Goal: find which of 13 crystals that contain silicon has an effective electron mass of 1.40 mₑ, within 0.06 mₑ. We calculate the effective electron mass one candidate at a time with PBEsol in SIESTA 5.4.2. Before these calculations, all structures had been relaxed with PBE. From earlier calculations we already know the band gap for every candidate. Here they are:

| candidate | band gap (eV) |
|---|---|
| Sc2Si2O7 (C2/m) | 4.216 |
| Mg2SiSnP4 (C2) | 1.550 |
| ZrHfSi2Ge2N8 (Pm) | 1.915 |
| Si4Ge3CO16 (C2) | 4.202 |
| ZrHfSiGeO8 (I-4) | 3.864 |
| CdSi2SnO7 (C2) | 2.441 |
| SnSiO4 (P2) | 2.477 |
| Si2SnO6 (C222) | 3.080 |
| VCoSi (half-Heusler) | 0.555 |
| Hf2Si3C5 (P3m1) | 0.959 |
| Ti3Pt3SiGe2 (P3m1) | 0.853 |
| ZrSi7C8 (P3m1) | 0.757 |
| LuScSi2O7 (C2) | 4.527 |

For crystals that contain silicon, past results show band gap and effective electron mass mostly rising together: a larger band gap, a larger effective electron mass. That steers the search. Starting with Si2SnO6: 0.65 mₑ. That falls short. Trying a larger band gap with Sc2Si2O7 (4.216 eV) gives 1.96 mₑ. From a straight line through the last two results, we'd want a band gap near 3.730 eV. ZrHfSiGeO8 comes nearest (3.864 eV) and gives 1.43 mₑ. That matches 1.40 mₑ within the tolerance, so this is our crystal.